# Finding the biaxial strain in the (001) plane at which Ga4As3P (Amm2) reaches a target in-plane stress

At which biaxial strain in the (001) plane does the in-plane stress of Ga4As3P (Amm2) reach 3.059 GPa, within 0.300 GPa? We answer this with PET-OMat-S calculations in UPET. The choice is limited to -3, -1.5, +1.5 and +3 %. A run at a setting in between is not possible.

We start at -1.5 %. The result is -1.673 GPa.

So far the result is too low. Because more stretching needs more tensile stress, the next setting is +3 %. It gives 2.860 GPa. That is within the tolerance, so the search stops here.